Target: a minimum direct gap of 3.14 eV, with a tolerance of 0.10 eV, from a pool of 13 crystals of four elements. We calculate candidates one by one with PBEsol in VASP.

The table shows the mean nearest-neighbour distance of every candidate, taken from earlier calculations.

| candidate | mean nearest-neighbour distance (Å) |
|---|---|
| TaNb2AsO10 (P-4) | 1.7799 |
| Sc4TeSeO4 (Cmmm) | 2.2953 |
| BaHfAl2O6 (R32) | 1.9931 |
| Ca2WTeO8 (I-4) | 1.9246 |
| Al3InSbP3 (Pmm2) | 2.4440 |
| Zr2HfGeO8 (C222) | 1.9767 |
| AlGaInN3 (Cc) | 1.9412 |
| MgBe3Ge4P8 (C2) | 2.2215 |
| YGa2InN4 (P3m1) | 2.0300 |
| NaAg2SbTe4 (I-42m) | 2.7896 |
| ScAl2BiO6 (R32) | 1.9546 |
| Rb2Li2Br2O (I4/mmm) | 2.5667 |
| Y3Sc2GaN6 (P2/m) | 2.2351 |

The choice follows a trend seen for crystals of four elements. Earlier results show that a larger mean nearest-neighbour distance mostly comes with a smaller minimum direct gap.

Starting with NaAg2SbTe4, we get 0.16 eV.

The result falls short, so we pick YGa2InN4, whose mean nearest-neighbour distance is smaller at 2.0300 Å. We get 0.77 eV.

Too low. We move to a smaller mean nearest-neighbour distance and take TaNb2AsO10, with 1.7799 Å, which gives 3.13 eV.

This is the crystal we were after, found after three runs.